**Finding a target volume per atom among crystals of space group P2_1/m**

Out of 10 crystals of space group P2_1/m, we look for a crystal whose volume per atom comes to 14.19 Å³, allowing 0.60 Å³. Its volume per atom is computed candidate by candidate with PBE in the unnamed plane-wave code.

We already have the mean atomic mass for all candidates, and it is listed below.

| candidate | mean atomic mass (u) |
|---|---|
| Ni3Te2 | 86.26 |
| BeAl2O4 | 18.14 |
| Ba2IBrF2 | 86.58 |
| PdPtSi2 | 89.42 |
| Nb2Se3 | 84.55 |
| CoPdSi2 | 55.38 |
| HfTiSi2 | 70.63 |
| HfTi2N3 | 52.71 |
| Si2GeN4 | 26.40 |
| Ba2Cd2BiAsF2 | 102.67 |

Since earlier results for crystals of space group P2_1/m show that a higher mean atomic mass mostly goes with a larger volume per atom, the mean atomic mass of each candidate serves as a guide in choosing which one to try. The search begins with Ni3Te2, which yields 17.72 Å³. Being above the target, the result points toward a lower mean atomic mass, so we calculate HfTiSi2 (70.63 u) and find 16.12 Å³. A straight line through the last two results puts the target at a mean atomic mass of about 51.78 u. Of the candidates left, HfTi2N3 comes nearest, at 52.71 u, and it gives 10.38 Å³. The linear estimate based on the two most recent results is a mean atomic mass of about 64.60 u. CoPdSi2 comes closest among the remaining crystals, at 55.38 u, and gives 13.36 Å³. At this point the search comes to an end without finding the crystal it was after. Both the guiding rule and the earlier results indicate a mean atomic mass between 55.38 u and 70.63 u, but among the candidates not yet tried there is none whose mean atomic mass lies between these bounds. The closest of the computed values was that of CoPdSi2, namely 13.36 Å³.